Which of 10 crystals that contain gallium has an estimated Vickers hardness of 16.0 GPa, within 0.1 GPa? We answer this one candidate at a time. Each calculation uses PET-OMat-S in UPET 0.3.1.

Each candidate's formation energy was calculated before. The values are listed here.

| candidate | structure | formation energy (eV/atom) |
|---|---|---|
| GaN | zinc blende | -0.52 |
| Ga4SbP3 | P-43m | -0.29 |
| AlGa4Sb5 | I-4 | -0.14 |
| GaIn3As2N2 | Pm | 0.01 |
| Ga3P2N | P3m1 | -0.24 |
| Ga2AsP | P3m1 | -0.37 |
| Al6GaSb2As5 | R3m | -0.34 |
| Al3GaInP5 | R3m | -0.49 |
| AlGa5Sb6 | R3 | -0.14 |
| Ga2In4Sb3As3 | P-4m2 | -0.16 |

Earlier results for crystals that contain gallium show a pattern. Those with a higher formation energy mostly have a lower estimated Vickers hardness. This guides the choice.

The first calculation is for Ga2AsP. It yields 6.3 GPa. The value falls short of the target. We pick a lower formation energy. GaN has -0.52 eV/atom and yields 16.0 GPa. This matches the target of 16.0 GPa. The crystal sought is found after two runs.